To find at which biaxial strain in the (001) plane the birefringence of PbTiO3 (P4mm) comes to -0.071, within 0.001, we ran calculations with PBE in VASP 6.6.1. Only the settings -1, -0.5, 0, +0.5 and +1 % can be used for the calculations.

We start at -0.5 %, which gives -0.059. The value is too high, and a single run does not indicate the direction. A second run at -1 % therefore follows, and it gives -0.051. The result moved away from the target. The next run therefore goes to the other side, at 0 %, and gives -0.065. Drawing a straight line through the last two results gives about +0.43 % for the target. The closest setting that can be run is +0.5 %. It gives -0.071. The run at +0.5 %, with -0.071, meets the target of -0.071. This took four runs in total.